This search covers 9 crystals that contain iodine. It looks for an effective electron mass of 0.169 mₑ, within 0.020 mₑ. Each run is a PBEsol calculation in GPAW for a single candidate. Known values of the minimum direct gap from earlier calculations are listed for all candidates.

| candidate | structure | minimum direct gap (eV) |
|---|---|---|
| BaLaBiI8 | C2 | 1.261 |
| CsBaI2Cl | Pmmm | 3.456 |
| CsSnI2Cl | Pmmm | 1.595 |
| InTlI2 | P4/mmm | 1.229 |
| RbIF2 | R-3m | 2.659 |
| CsAuI3 | I4/mmm | 0.410 |
| RbAgI2 | P-3m1 | 2.200 |
| In2IBr | Amm2 | 0.862 |
| NaSr2IO6 | Fm-3m | 2.576 |

Earlier results cover crystals that contain iodine. Within this group, the effective electron mass is mostly larger when the minimum direct gap is larger. This trend guides the next choice.

Run 1: CsBaI2Cl. Result: 0.442 mₑ. Too high. The next pick is RbIF2, whose minimum direct gap is smaller, at 2.659 eV. It gives 1.408 mₑ. The rule of thumb fails for RbIF2. Its result lies further from the target. Other factors besides the minimum direct gap matter. Since the value is too high, CsAuI3 follows. Its minimum direct gap of 0.410 eV is smaller. The calculation gives 0.137 mₑ. The value lies below the target. So the next candidate should have a larger minimum direct gap. In2IBr is chosen, at 0.862 eV. Its result is 0.177 mₑ. The tolerance is met. This crystal is the result of the search.